The task is to find which of 15 crystals of three elements has a mean nearest-neighbour distance of 2.69 Å, to within 0.04 Å. Calculations with PBE in CP2K 2026.2 give the mean nearest-neighbour distance of one candidate at a time.

The table below lists the mean atomic mass of each candidate, which is already known.

| candidate | structure | mean atomic mass (u) |
|---|---|---|
| In2CO | R-3m | 64.4 |
| TiTaRe2 | Pmmm | 150.3 |
| Y3InN4 | P4/mmm | 54.7 |
| V2Zn2O7 | C2/m | 31.3 |
| Al2NiCu | P2/m | 44.1 |
| SiCO4 | I-4 | 17.3 |
| HfWO4 | Pc | 71.1 |
| Ga3BP4 | P-43m | 43.0 |
| Pt8Si3Ge | P2/m | 143.1 |
| Zn3CdO4 | P-43m | 46.6 |
| TiAl3O6 | R3 | 22.5 |
| ScBiO3 | R3c | 60.4 |
| Hf4TiN5 | I4/mmm | 83.2 |
| TaRuSb | half-Heusler | 134.6 |
| ZrSiO4 | Cmc2_1 | 30.6 |

The search draws on a trend among crystals of three elements: in earlier results, those with a higher mean atomic mass mostly show a larger mean nearest-neighbour distance. A calculation for ZrSiO4, the first candidate, yields 1.69 Å. To raise the result, the next candidate is TiTaRe2, whose mean atomic mass of 150.3 u is higher. It gives 2.70 Å. This matches the target of 2.69 Å, and the search stops after two runs.